Matching a target band gap within a set of crystals of space group Pmma that contain oxygen

Which of 15 crystals of space group Pmma that contain oxygen has a band gap of 1.9 eV, within 0.1 eV? We calculate the band gap with PBEsol in VASP 6.6.1, one candidate at a time. From earlier calculations we already know the formation energy of every candidate. Here they are:

| candidate | formation energy (eV/atom) |
|---|---|
| InCu3O2 | -0.403 |
| CrWO6 | -1.785 |
| ZnCdGeO4 | -1.454 |
| WTeO6 | -1.494 |
| TaNbO4F2 | -2.859 |
| AlHgNO | -1.112 |
| InAu3O2 | -0.078 |
| LaZrNO2 | -2.751 |
| YHfNO2 | -2.668 |
| TiTaO4 | -2.815 |
| TiWO4 | -2.486 |
| Zr2TiSnO8 | -2.947 |
| TaNbB2O8 | -2.774 |
| KNaNb2O6 | -2.613 |
| BaSrZr2O6 | -3.408 |

We pick candidates with one trend in mind. In earlier results for crystals of space group Pmma that contain oxygen, a higher formation energy mostly came with a smaller band gap.

1. For ZnCdGeO4, our first candidate, the calculation gives 0.7 eV.
2. The value is too low, so we choose TiWO4, which has a lower formation energy of -2.486 eV/atom. The calculation gives 0.0 eV.
3. The result for TiWO4 moved away from the target, against the rule of thumb. So the formation energy is not all that counts. We continue the search. Since we are below the target, we move to a lower formation energy and try Zr2TiSnO8, with a formation energy of -2.947 eV/atom. This gives 1.9 eV.

The result is within the tolerance, and this crystal is the one the search was after.